**Dependence of the transverse strain of Ge2Se3S (C2) on strain along [001] under uniaxial stress**

The strain along [001] under uniaxial stress at which Ge2Se3S (C2) has a transverse strain of 0.140 % (tolerance 0.030 %) is determined from a series of PBE calculations with GPAW. Calculations are available only at -1.6, -0.8, +0.8 and +1.6 %.

At -1.6 %, the calculation yields 0.266 %. It is known that a crystal that is stretched in one direction usually shrinks across it. As the value so far is too high, the search continued with +0.8 %. The result was -0.125 %. The straight line through the previous two results meets the target at roughly -0.83 %, so the next run is at -0.8 %, the closest setting available. It gives 0.131 %. This satisfies the tolerance for the target value 0.140 %, and the search ends after three runs.